For LiMgSn (half-Heusler), which thickness of a film with (110) faces brings the work function to 3.428 eV, give or take 0.020 eV? We find out by running PBEsol in GPAW. Calculations can be done at 4.5, 6.7, 9 and 11.2 Å and at no other settings.

The first run, at 9 Å, gives 3.829 eV.

Too high so far. A second run at 4.5 Å, to learn the direction, gives 3.436 eV.

This is within the tolerance, and no further runs are needed.